### Ionisation energy across films with (110) faces: locating a target value

Which of 8 films with (110) faces reaches an ionisation energy of 4.929 eV, to within 0.050 eV? Candidates are calculated in turn with r2SCAN in GPAW. Geometries come from a separate, earlier relaxation with PBEsol. The following table collects the band gap of each candidate from earlier calculations.

| candidate | crystal structure | film | band gap (eV) |
|---|---|---|---|
| AgGaS2(110) | I-42d | 10.0 Å | 2.1 |
| GeSn(110) | zinc blende | 4.3 Å, H-capped | 1.8 |
| TlI(110) | – | 15 Å, Tl at the surface | 1.8 |
| Al7Sb2As5(110) | – | 14 Å, Sb at the surface | 0.5 |
| Zn2TeSe(110) | – | 8 Å, Te at the surface | 2.2 |
| GaCuSe2(110) | I-42d | 9.9 Å | 1.3 |
| TiC(110) | zinc blende | 8.3 Å | 0.3 |
| K2NaF3(110) | – | 11 Å, Na at the surface | 5.5 |

Earlier results for films with (110) faces show that those with a larger band gap mostly have a higher ionisation energy, and this guides the choice of candidates. For AgGaS2(110), the first candidate, the result is 6.175 eV. The next candidate, Al7Sb2As5(110), has a smaller band gap of 0.5 eV, chosen because the last result was too high. Its result is 4.941 eV. With this result the crystal sought is found, and no further candidates are examined.